For KS (P-62m), the share of K replaced by Cs giving a lattice parameter a of 8.563 Å, to within 0.030 Å, was sought through a series of calculations with PBEsol in VASP. At no setting other than 0, 16.7, 50, 83.3 and 100 % was a run possible.

The search began at 0 %, where the calculation gave 8.462 Å. At the outermost setting, the first run had returned a value below the target. The search continued on the one remaining side with 50 %, which gave 8.685 Å. The straight line through the two most recent results crossed the target near 23 %. At 16.7 %, the nearest available setting, the result was 8.544 Å. The result lay within the tolerance around the target of 8.563 Å, so no further run was made.

The runs described above are listed below in the order in which they were made.

| share replaced (%) | a (Å) |
|---|---|
| 0 | 8.462 |
| 50 | 8.685 |
| 16.7 | 8.544 |